### Which of the crystals that contain lithium reaches a target band gap

To identify which of 14 crystals that contain lithium has a band gap of 1.06 eV within 0.20 eV, we calculate the candidates one at a time with PBE in ABINIT 10.8.3. The table below lists the formation energy of each candidate from earlier calculations.

```
candidate  structure  formation energy (eV/atom)
Li4H3ClO3     P2_1/m                       -1.63
LiTaS2      P6_3/mmc                       -1.07
K3LiCr2O8      P-3m1                       -2.03
Li6S2ICl      P4/mmm                       -1.34
Li2AuP          Cmcm                       -0.60
Li2TiMoO6         R3                       -2.37
LiHS            Pcca                       -0.78
Li6Se2ICl     P4/mmm                       -1.24
Na5Li3O4       P-43m                       -1.30
Li8SiGeO8       Amm2                       -2.17
Ca2Li2AsP       Pmm2                       -0.91
LiAsSe2           Cc                       -0.56
BaLiP          P-6m2                       -0.92
LiCuO           Cmme                       -1.05
```

In earlier results for crystals that contain lithium, the band gap is mostly smaller where the formation energy is higher. This guides which candidate we examine next. The search begins with Li2AuP, which yields 0.00 eV. The value falls short of the target, and we choose BaLiP, whose formation energy is lower at -0.92 eV/atom. It gives 0.74 eV. Being below the target, this points to a crystal with a lower formation energy, and LiCuO, at -1.05 eV/atom, yields 1.12 eV. This crystal meets the requirement, and no further candidates need checking.